Our target is a minimum optical phonon frequency of 159.5 cm⁻¹, within 3.0 cm⁻¹, among 10 crystals of space group I4/mmm that contain gold. Candidates are calculated one at a time with PBEsol in VASP. For reference, the table below lists the volume per atom of each candidate, taken from earlier calculations.

<table>
<tr><th>candidate</th><th>volume per atom (Å³)</th></tr>
<tr><td>ZrAu2</td><td>18.2</td></tr>
<tr><td>HfAu2</td><td>17.9</td></tr>
<tr><td>LiAu8</td><td>16.5</td></tr>
<tr><td>Ni2Au</td><td>12.6</td></tr>
<tr><td>LuAu2</td><td>19.3</td></tr>
<tr><td>Zn2Au</td><td>15.0</td></tr>
<tr><td>AuPdSn</td><td>18.5</td></tr>
<tr><td>TiAu2</td><td>16.4</td></tr>
<tr><td>CsAuCl3</td><td>29.0</td></tr>
<tr><td>TaAu2</td><td>17.0</td></tr>
</table>

In earlier results for crystals of space group I4/mmm that contain gold, candidates with a larger volume per atom mostly had a lower minimum optical phonon frequency, so we let the volume per atom steer the search.

The first candidate is CsAuCl3, with a minimum optical phonon frequency of 37.6 cm⁻¹.

This is too low, so we turn to a crystal with a smaller volume per atom: Zn2Au, whose volume per atom is 15.0 Å³. It gives 115.0 cm⁻¹.

Being below the target, this calls for a candidate with a smaller volume per atom. Ni2Au, at 12.6 Å³, gives 157.8 cm⁻¹.

The result falls within the tolerance, so this is the crystal the search was after.